## Finding the share of Pd replaced by Pt that gives Pd2SiGe (Cm) the volume per atom we want

The question here is simple: which share of Pd replaced by Pt gives Pd2SiGe (Cm) a volume per atom of 15.971 Å³, to within 0.020 Å³? We answer it step by step with MACE-MPA-0 calculations in MACE 0.3.16. We are limited to a fixed set of settings here, namely 0, 25, 50, 87.5 and 100 %, so no other values can be chosen.

At 25 %, the first run comes out at 15.668 Å³.

Too low, then. One run alone does not show the direction, so we also run at 50 %, which gives 15.789 Å³.

A linear estimate from the last two runs points to about 88 %. The nearest setting we can use is 87.5 %, and it gives 15.929 Å³.

If we draw a straight line through the last two results, it meets the target at roughly 99 %. We therefore run at 100 %, the closest available setting, and get 15.973 Å³.

This is near enough to 15.971 Å³, so we stop after four runs.

The table below lists every run described above, in the order in which they were carried out.

```json
[
  {"share replaced (%)": 25, "volume per atom (Å³)": 15.668},
  {"share replaced (%)": 50, "volume per atom (Å³)": 15.789},
  {"share replaced (%)": 87.5, "volume per atom (Å³)": 15.929},
  {"share replaced (%)": 100, "volume per atom (Å³)": 15.973}
]
```